Tuning the lattice parameter c of Al4GaAs5 (I-4) by changing the share of As replaced by P

Here we want to know what share of As replaced by P brings the lattice parameter c of Al4GaAs5 (I-4) to 5.493 Å, within a tolerance of 0.010 Å. Each step is a calculation with SevenNet-l3i5+D3(BJ) using SevenNet. Keep in mind that runs can only be done at the following settings: 0, 20, 60, 80 and 100 %.

The first calculation, at 0 %, gives 5.678 Å. The first run already used a setting at the end of the range, and its value came out too high. That leaves only the settings on one side of it, so the next run uses 60 %. It gives 5.534 Å. From the last two runs, a linear estimate puts the target at roughly 77 %. We take 80 %, the nearest available setting, and obtain 5.490 Å. Here the result matches the target of 5.493 Å within the tolerance, and the search ends.